Which of 11 crystals of space group P-3m1 has a minimum direct gap of 3.785 eV, within 0.100 eV? We calculate the minimum direct gap one candidate at a time with HSE06 in VASP. A relaxation with PBEsol provides the crystal structures for these calculations. For each candidate we already know the mean atomic mass, as listed below.

```
candidate    mean atomic mass (u)
Li2AlRhO4                   25.97
LaAlO3                      42.78
Rb4TiPtCl12                 56.12
Rb2PdC2                     60.28
K2PdC2                      41.73
Ba3ZrTi2O9                  49.53
Y2Ge2Te5                   106.79
Sc2GaInO6                   37.04
Cs2PdC2                     79.25
YbLaAl2O6                   46.19
Ca3Sb2                      72.75
```

Earlier results for crystals of space group P-3m1 suggest a rule of thumb. If the mean atomic mass is higher, the minimum direct gap is mostly smaller, and this steers the search.

We begin with Rb4TiPtCl12 and obtain a minimum direct gap of 3.282 eV.

We need a higher result, so we take Ba3ZrTi2O9, with a lower mean atomic mass of 49.53 u. The calculation gives 3.804 eV.

This is the crystal we look for, and no further candidates are needed.